Screening crystals of space group C2 for a target band gap

Using PBEsol in GPAW, candidates from 11 crystals of space group C2 are calculated in turn to find a band gap of 3.8 eV, within 0.2 eV.

Formation energy of each candidate, from earlier calculations:

\begin{tabular}{lr}
\hline
candidate & formation energy (eV/atom) \\
\hline
SiCO4 & -1.90 \\
Al2In4Sb3As3 & -0.17 \\
Ga4Ag2As2Se3S & -0.37 \\
Al2GaInTe2Se2 & -0.32 \\
Si2SnO6 & -2.30 \\
HfTi2O6 & -3.03 \\
Cd2Ge2Bi3P & 0.12 \\
Zn4Te2SeS & -0.53 \\
CsRbSnI3Br3 & -1.25 \\
ZrTiSi2Ge2 & -0.59 \\
Mg2ZnCdW4O16 & -2.21 \\
\hline
\end{tabular}

Among crystals of space group C2, a higher formation energy has mostly gone with a smaller band gap in earlier results, so that guides which candidate to try.

The first candidate is Mg2ZnCdW4O16. Its band gap comes out as 3.1 eV. To raise the result, the next crystal has a lower formation energy: Si2SnO6, at -2.30 eV/atom. Its calculation gives 3.4 eV. That is below the target, so the next candidate should have a lower formation energy: HfTi2O6, whose formation energy is -3.03 eV/atom. It gives 3.8 eV. Close enough to 3.8 eV, so this crystal is the one looked for.